The question here is at which biaxial strain in the (0001) plane the maximum atomic spin moment of MnS (R-3m) reaches 4.28 μB, within 0.01 μB. We answer it with LDA calculations in CP2K. For the geometry, we relied on structures that had already been relaxed with PBEsol. The available settings are limited to -3.6, -2.4, -1.2 and 0 %.

We start at 0 % and get 4.37 μB. The first run already used a setting at one end of the range, and its result came out too high. That leaves only the settings on one side, so the next run uses −2.4 %, which gives 4.31 μB. A linear estimate from the last two runs points to about −3.6 %. The nearest setting we can use is −3.6 %, and it gives 4.28 μB. That is within the tolerance, so the search ends here.